We seek the strain along [010] under uniaxial stress at which NaSbO3 (Cmcm) has a transverse strain of -0.419 %, to within 0.040 %. The transverse strain is calculated with SevenNet-l3i5 using SevenNet 0.13.0. Consider only -2, -1, +1 and +2 %, since runs at any other setting are not possible here.

A first calculation at -1 % gives 0.203 %. The current result is too high. It is known that a crystal that is stretched in one direction usually shrinks across it. The search therefore moves to +1 %, which gives -0.207 %. A linear estimate based on the last two runs gives about +2.0 %. At +2 %, the nearest available setting, the result is -0.413 %. The result is within the tolerance of the target value, so no further run is needed. The search took three runs.